Among 11 crystals that contain arsenic, we look for a maximum zone-centre phonon frequency without LO shift of 176.29 cm⁻¹, to within 7.00 cm⁻¹, running PBE+D3(BJ) in GPAW 26.7.0 for one candidate after another.

From earlier calculations, each candidate has a known mean nearest-neighbour distance:

| candidate | mean nearest-neighbour distance (Å) |
|---|---|
| MgZnAsCl (P3m1) | 2.46 |
| PtAs2 (I4/mmm) | 2.71 |
| AlBAsN (P-6m2) | 1.88 |
| AsPTe3 (C2/m) | 2.68 |
| Al3InSb2As2 (P-4m2) | 2.57 |
| Ga2SbAs (P3m1) | 2.52 |
| Mg2AsI (R3m) | 2.60 |
| AlAs (wurtzite) | 2.45 |
| HfAsI (P3m1) | 2.74 |
| SrPbAsBr (Pmm2) | 2.87 |
| GaInAsP (P3m1) | 2.45 |

For crystals that contain arsenic, a larger mean nearest-neighbour distance has mostly gone with a lower maximum zone-centre phonon frequency without LO shift in earlier results. The choice is guided by that. The first candidate is HfAsI, and its maximum zone-centre phonon frequency without LO shift comes out as 214.75 cm⁻¹. Too high. Turning to a larger mean nearest-neighbour distance, the next candidate is SrPbAsBr (2.87 Å), which gives 180.53 cm⁻¹. This is the crystal that was looked for. It meets 176.29 cm⁻¹, and the search needed two runs.